Candidate by candidate, HSE06 calculations in the unnamed code test 12 crystals of four elements for a maximum zone-centre phonon frequency without LO shift within 20.00 cm⁻¹ of 694.52 cm⁻¹.

Earlier work has calculated the bulk modulus for all candidates. The table lists them.

| candidate | bulk modulus (GPa) |
|---|---|
| InNiCuPd (Pmmm) | 143.3 |
| Ba2TiTaO6 (Fm-3m) | 183.2 |
| YScCO (P6_3mc) | 142.9 |
| Sc2TaNbO8 (P2) | 189.7 |
| TiAlWC (P-3m1) | 181.2 |
| La4TeSO4 (Cmmm) | 74.2 |
| Zn2AlAgTe4 (I-42m) | 46.7 |
| KBaV2O6 (Fm-3m) | 203.6 |
| YAlCO (P6_3mc) | 165.0 |
| Al4CoNi2Cu (Pmmm) | 163.9 |
| Zr3Al3Cu2Pt (P-62m) | 139.8 |
| SrZnCuGe2 (I-4m2) | 68.0 |

Among crystals of four elements, a higher bulk modulus mostly goes with a higher maximum zone-centre phonon frequency without LO shift, according to earlier results. The search uses this to pick its next candidate. Zr3Al3Cu2Pt goes first, with a maximum zone-centre phonon frequency without LO shift of 352.35 cm⁻¹. Since the value lies below the target, we choose KBaV2O6 for its higher bulk modulus, 203.6 GPa. Its result is 730.11 cm⁻¹. A linear estimate from the last two results points to a bulk modulus near 197.6 GPa. The closest candidate left is Sc2TaNbO8, at 189.7 GPa, which yields 839.38 cm⁻¹. The result for Sc2TaNbO8 moves away from the target, against the rule of thumb, so the bulk modulus is not all that counts. The search continues. To bring the value down, we try Al4CoNi2Cu, with a bulk modulus of 163.9 GPa, which is lower. It returns 372.77 cm⁻¹. Drawing a straight line through the latest two points, we expect the target at a bulk modulus of about 181.7 GPa. TiAlWC, with 181.2 GPa, is the nearest choice and returns 702.40 cm⁻¹. This crystal fits the target, and the search finishes after five runs.